The task is to pick out, from 8 zirconium-doped crystals, one with a change in volume per atom of -2.3 % within 0.1 %. The candidates are calculated singly with PBEsol in GPAW 26.7.0. From previous calculations we know the distance to the site's neighbours for every candidate. Here they are:

```
candidate    crystal structure                      defect  mean distance to neighbours (Å)
HfFe2MoSb2                 R3m  Zr-doped, cell of 24 atoms                             2.83
Ti5Si3C               P6_3/mcm  Zr-doped, cell of 36 atoms                             2.66
Cu2ZnSnS4                I-42m  Zr-doped, cell of 32 atoms                             2.42
TaNb3P4                     C2  Zr-doped, cell of 32 atoms                             2.57
Ti4Pt4SiGe3               Amm2  Zr-doped, cell of 24 atoms                             2.61
CaMg2                 P6_3/mmc  Zr-doped, cell of 36 atoms                             3.53
LiGa3               Cu3Au type  Zr-doped, cell of 32 atoms                             2.90
Ti3NbAl2C2                P3m1  Zr-doped, cell of 32 atoms                             2.25
```

In earlier results for zirconium-doped crystals, those with a larger distance to the site's neighbours have tended to show a smaller change in volume per atom, and we use that to choose the next candidate.

Our first calculation, for Zr-doped TaNb3P4, gives 1.0 %.

To bring the value down to the target, we chose a crystal with a larger distance to the site's neighbours, namely Zr-doped CaMg2 at 3.53 Å. The result is -2.3 %.

With that, we have found the crystal we wanted, and no further candidates need checking.